## Searching cadmium-doped crystals for a target substitution energy

The question here is which of the 9 cadmium-doped crystals comes to a substitution energy of 0.291 eV, to within 0.020 eV. Calculations are done one candidate at a time, with PET-MAD-S 1.6 in UPET 0.3.1.

The candidates and their distances to the site's neighbours, as obtained in earlier calculations, are as follows:

```
candidate   crystal structure                      defect  mean distance to neighbours (Å)
Sc2AlSi2               P4/mbm  Cd-doped, cell of 30 atoms                           2.6657
InHgPt                   P3m1  Cd-doped, cell of 36 atoms                           2.8464
Mg3Ag13                  P4mm  Cd-doped, cell of 32 atoms                           2.9498
Al2GaInSb4               Amm2  Cd-doped, cell of 32 atoms                           2.7996
Li3Mg2                   P3m1  Cd-doped, cell of 40 atoms                           3.0301
ScGaInSb3                I4mm  Cd-doped, cell of 30 atoms                           2.9621
Li2Si                    R-3m  Cd-doped, cell of 24 atoms                           2.9175
Al5GaPN5                 P3m1  Cd-doped, cell of 36 atoms                           2.2083
GaAlSb2                   R3m  Cd-doped, cell of 28 atoms                           2.7749
```

Among cadmium-doped crystals, a larger distance to the site's neighbours has mostly gone with a lower substitution energy in earlier results. The search used this as a guide.

Starting with Cd-doped GaAlSb2, the calculated substitution energy is 0.446 eV.

The value is above the target, so Cd-doped Al2GaInSb4 is chosen for its larger distance to the site's neighbours of 2.7996 Å. Its result is 0.277 eV.

This crystal meets the target within the tolerance, and the search finished after two runs.